**Tuning the density of Si7Sn9 (Cm) by biaxial strain in the (001) plane**

The aim is to find the biaxial strain in the (001) plane that brings the density of Si7Sn9 (Cm) to 4.81 g/cm³, within 0.01 g/cm³. Each run is an LDA calculation in CP2K 2026.2. For reference, the available settings are 0, +1.2, +2.4 and +3.6 %, and no others.

Starting at +1.2 %, the calculation gives 4.87 g/cm³. So far the result is too high, and stretching a crystal usually lowers its density. The search therefore continues with +3.6 %, and the value becomes 4.75 g/cm³. From the last two runs, a linear estimate gives roughly +2.4 %. The next run is at +2.4 %, the nearest available setting, with a result of 4.81 g/cm³. With this, the target of 4.81 g/cm³ is reached within the tolerance, and no further runs are needed.

Each run mentioned above is listed here, from first to last.

| strain (%) | density (g/cm³) |
|---|---|
| 1.2 | 4.87 |
| 3.6 | 4.75 |
| 2.4 | 4.81 |